Which of 10 films with (110) faces that contain nitrogen has a density of states near the Fermi level of 0.80 states/eV per atom, within 0.03 states/eV per atom? To find out, the density of states near the Fermi level is calculated with PBEsol in VASP, one candidate at a time.

Earlier calculations give the mean nearest-neighbour distance of each candidate, as listed below.

| candidate | crystal structure | film | mean nearest-neighbour distance (Å) |
|---|---|---|---|
| TiMoN(110) | I4_1md | 5.9 Å | 1.964 |
| Ti2SnBrN3(110) | P4/mmm | 6.5 Å | 2.156 |
| Ti2TaWN2(110) | P4mm | 4.3 Å | 2.001 |
| V2N(110) | I4_1/amd | 4.2 Å | 1.886 |
| ZrTiCN(110) | P4/mmm | 6.7 Å | 2.146 |
| Al3Ga5B2N10(110) | – | 10 Å, B at the surface | 1.907 |
| HfTiN2(110) | P4/mmm | 10.9 Å | 2.132 |
| InN(110) | – | 8 Å, In at the surface | 2.259 |
| Nb2VCN2(110) | I4/mmm | 4.3 Å | 2.098 |
| ZrTiN2(110) | P4/mmm | 6.6 Å | 2.135 |

Earlier results for films with (110) faces that contain nitrogen show that those with a larger mean nearest-neighbour distance mostly have a lower density of states near the Fermi level. This guides the choice of the next candidate. The search starts with Nb2VCN2(110), whose density of states near the Fermi level turns out to be 0.64 states/eV per atom. Since the result is too low, the search turns to Ti2TaWN2(110), whose mean nearest-neighbour distance is smaller at 2.001 Å. Its result is 0.76 states/eV per atom. The last two results, taken along a straight line, suggest a mean nearest-neighbour distance of about 1.969 Å. Among the remaining candidates, TiMoN(110) with 1.964 Å lies closest. Its result is 0.95 states/eV per atom. After three runs, the search stops here. The pattern in the data, together with the rule behind the search, places the wanted mean nearest-neighbour distance somewhere between 1.964 Å and 2.001 Å. None of the remaining candidates lies in that interval, and the best result so far is 0.76 states/eV per atom, for Ti2TaWN2(110).